# Choosing the strain along [1-100] under uniaxial stress for a wanted mean nearest-neighbour distance of Si (P6_3/mmc)

Which strain along [1-100] under uniaxial stress brings the mean nearest-neighbour distance of Si (P6_3/mmc) to 2.3391 Å, within 0.0007 Å? modified Tersoff calculations in LAMMPS give the answer. Runs are possible only at -1.2, 0, +1.2 and +2.4 %.

The search starts at +2.4 %, which gives 2.3533 Å. Stretching a crystal usually moves its atoms apart. With the current value too high, the next setting is +1.2 %, which yields 2.3531 Å. The step helped but was too small, so -1.2 % is tried next and gives 2.3395 Å. With this result inside the tolerance, the search is complete.